Finding the biaxial strain in the (0001) plane that gives Al2Ga3InN6 (P3m1) the wanted band gap

At which biaxial strain in the (0001) plane does the band gap of Al2Ga3InN6 (P3m1) reach 1.05 eV, within 0.01 eV? We answer this with calculations using PBE in GPAW. A different method, PBEsol, was used earlier to relax the crystal structures. For this question, the runs are limited to -2.25, -1.5, -0.75 and 0 %. Other settings cannot be computed here.

Our first run is at 0 %. It gives 1.08 eV.

Here is what we know so far: the first run used the end of the range, and its value is too high. The remaining settings all lie on one side of it. Trying -0.75 % next, we get 1.05 eV.

We have hit the target of 1.05 eV closely enough, so no more runs are needed. In total the search took two runs.